Which of the crystals that contain gallium has the wanted Young's modulus

This entry searches 11 crystals that contain gallium for one with a Young's modulus of 145.1 GPa, within 5.0 GPa. Candidates are calculated one by one with PET-OMAD-S in UPET.

Earlier calculations give the formation energy of each candidate:

| candidate | formation energy (eV/atom) |
|---|---|
| AlGaSbAs (Pc) | −0.227 |
| Sc5GaAs6 (P4/mmm) | −1.147 |
| Ga2In5N7 (R3m) | −0.122 |
| Ga2In4Sb5N (P3m1) | 0.073 |
| Al2GaAsN2 (I-4m2) | −0.586 |
| Al6Ga4InBSb12 (Cm) | −0.045 |
| Sc4GaN5 (I4/mmm) | −1.685 |
| Ga2BP3 (I-4m2) | −0.238 |
| ScAl2GaIn2N6 (Cm) | −0.862 |
| Ga4Bi2SbP (I-42m) | −0.059 |
| GaP (WC type) | 0.074 |

For crystals that contain gallium, earlier results indicate that the Young's modulus is mostly lower where the formation energy is higher. The search uses this to decide which candidate to try.

The search starts with Ga2In4Sb5N. The result is 35.9 GPa. This is too low. The next candidate is Al2GaAsN2, whose formation energy is lower, at −0.586 eV/atom. It gives 142.0 GPa. This is the crystal searched for. The search ends.